This section records a search for the thickness of a film with (11-20) faces that brings the electron affinity of MgZnSe2 (P3m1) to 3.976 eV, with a tolerance of 0.020 eV. All runs use LDA in GPAW. Each structure had first been relaxed with PBEsol. Calculations are available only at the following settings: 4.1, 6.1, 8.2 and 10.2 Å.

The first run, at 4.1 Å, gives 3.490 eV. With the first value too low at an end of the available range, all remaining settings lie on one side of it. Next comes 8.2 Å, at which the result is 3.989 eV. As this falls within the tolerance, the search is complete.